Worked exercise: from a list of 11 crystals of three elements, identify one with a Fermi velocity of 8.07 ×10⁵ m/s, give or take 0.30 ×10⁵ m/s. The calculations use LDA in GPAW 26.7.0 and are done one by one.

The following table lists the mean nearest-neighbour distance of the candidates, as found in earlier calculations.

| candidate | structure | mean nearest-neighbour distance (Å) |
|---|---|---|
| TaW2Mo | F-43m | 2.7278 |
| LiIn2Ir | Heusler | 2.7598 |
| VGaNi2 | Heusler | 2.4563 |
| CrCo2Ge | Heusler | 2.4299 |
| LiIn2Pt | Heusler | 2.7875 |
| Au2BiSb | P4/mmm | 2.7981 |
| TiCo2Sn | Heusler | 2.5705 |
| CdSiSb2 | P3m1 | 2.5943 |
| GaSbP2 | P-4m2 | 2.4375 |
| BeGeBi2 | R3m | 2.5505 |
| Ga2IrRu | Heusler | 2.5815 |

Among crystals of three elements, a larger mean nearest-neighbour distance has mostly gone with a higher Fermi velocity in earlier results, and this guides which candidate to try.

For the first candidate, GaSbP2, we obtain a Fermi velocity of 5.57 ×10⁵ m/s. To bring the value up, we move to BeGeBi2, whose mean nearest-neighbour distance of 2.5505 Å is larger. Its result is 6.67 ×10⁵ m/s. The straight line through the last pair of results reaches the target at a mean nearest-neighbour distance of about 2.6943 Å. We therefore take TaW2Mo, whose mean nearest-neighbour distance is 2.7278 Å, and find 7.89 ×10⁵ m/s. This crystal is therefore the one we wanted, found after three runs.